For SiGeO4 (I4_1md), the biaxial strain in the (001) plane is varied until the strain normal to the plane lies within 0.060 % of 0.622 %. The strain normal to the plane at each setting is calculated with PBEsol in VASP. Runs are available only at -1, -0.5, +0.5 and +1 %.

We begin at +1 % and obtain -0.541 %. The result so far is too low. Since a crystal that is stretched in a plane usually gets thinner across it, the next run uses +0.5 %, which gives -0.275 %. A linear estimate from the last two runs puts the target near -1.19 %. The closest setting available is -1 %, and it yields 0.597 %. The search is complete after three runs, since this value is within the tolerance.

The complete set of runs, in the order they were made, appears in the table below.

```
strain (%)  normal strain (%)
1                      -0.541
0.5                    -0.275
-1                      0.597
```